The aim was a mean nearest-neighbour distance of 2.110 Å for Sr2TiCrO6 (P4/mmm), within 0.001 Å, by varying the biaxial strain in the (001) plane. Calculations used PET-OMat-S in UPET 0.3.1. Only -2.25, -1.5, -0.75 and 0 % are available as settings for the runs.

We started at −0.75 %. This gives 2.106 Å.

The current result is too low. Because stretching a crystal usually moves its atoms apart, the search moved to 0 %, which gave 2.112 Å.

−0.75 % and 0 % are adjacent settings, and the target of 2.110 Å falls between their results. Neither result lies within the tolerance. The search therefore ends without a match. The nearest result is 2.112 Å, from 0 %. By linear interpolation, the target would be reached near −0.25 %.